This search looks for the pressure that brings the band gap of GeSn2N4 (Pm) to 0.60 eV within 0.01 eV, using VASP with PBEsol. You can choose from 0, 2, 4 and 6 GPa. Other settings cannot be run.

To begin, we calculate at 4 GPa. The result is 0.57 eV.

This is too low. To find out which way the value moves, we make a second run at 6 GPa and get 0.60 eV. The result falls within the tolerance, which completes the search.